Ionisation energy across films with (110) faces that contain chlorine: a targeted search

Target: an ionisation energy of 5.6 eV ± 0.1 eV. Candidates: 11 films with (110) faces that contain chlorine. Method: PBEsol, GPAW, one candidate per run.

The candidates and their mean nearest-neighbour distance, as obtained in earlier calculations, are set out below.

| candidate | crystal structure | film | mean nearest-neighbour distance (Å) |
|---|---|---|---|
| CsLi2Cl3(110) | Cmcm | 14.6 Å | 2.51 |
| PbCl2(110) | fluorite | 7.3 Å | 2.91 |
| RbKCl2(110) | – | 9 Å, Rb at the surface | 3.09 |
| Cs5Cl3F2(110) | – | 14 Å, F at the surface | 3.23 |
| KNaCl2(110) | – | 9 Å, Na at the surface | 2.84 |
| LiCl(110) | rock salt | 5.4 Å | 2.47 |
| NaLiCl2(110) | P4/mmm | 5.4 Å | 2.54 |
| KCl(110) | CsCl type | 15.9 Å | 3.21 |
| AgCl(110) | rock salt | 9.6 Å | 2.66 |
| Li3ICl2(110) | I4/mmm | 13.7 Å | 2.52 |
| Na3Li3I2Cl4(110) | P2/m | 3.5 Å | 2.44 |

Earlier results for films with (110) faces that contain chlorine show that those with a larger mean nearest-neighbour distance mostly have a lower ionisation energy. This guides the choice of candidates.

CsLi2Cl3(110) is calculated first, giving an ionisation energy of 7.0 eV. Since the value lies above the target, RbKCl2(110) is chosen for its larger mean nearest-neighbour distance of 3.09 Å. Its result is 5.6 eV. This crystal is therefore the one sought, and no further candidates are examined.